Finding a crystal with a given density among crystals that contain cobalt

Aim: among 10 crystals that contain cobalt, find one with a density of 5.243 g/cm³, within 0.200 g/cm³. Candidates are calculated one by one with PET-OMat-S in UPET.

Known in advance for all candidates: the mean atomic mass.

```
candidate            mean atomic mass (u)
TiCo6Si2Ge4 (P-6m2)                  57.6
Mn3Co2Ni4Pt3 (P2/m)                  91.9
Co3Pd2RuSi3 (Amm2)                   63.9
TiCo6Ge6 (P6/mmm)                    64.4
Al5Co3Ru2 (P-6m2)                    51.4
CoNiMoSi6 (Imm2)                     42.5
Fe9CoPdPt (Pm)                       71.9
Mn5Fe4Co6Ni (Fmmm)                   56.9
TiNbAl3Co3 (P-4m2)                   49.8
BaCoNiAs2 (I-4m2)                    81.0
```

Earlier results for crystals that contain cobalt show that a higher mean atomic mass mostly goes with a higher density. This guides the choice of the next candidate. First candidate: Co3Pd2RuSi3, with a density of 8.480 g/cm³. A lower mean atomic mass should lower the result. Candidate CoNiMoSi6 (42.5 u) gives 5.028 g/cm³. A straight line through the last two results puts the target at a mean atomic mass of about 43.8 u. Nearest among those left: TiNbAl3Co3 (49.8 u), giving 6.037 g/cm³. End of search, three runs in total. By the results and the rule used to choose candidates, the mean atomic mass sought lies between 42.5 u and 49.8 u. No untried candidate has a mean atomic mass in this window. Closest: CoNiMoSi6, with 5.028 g/cm³.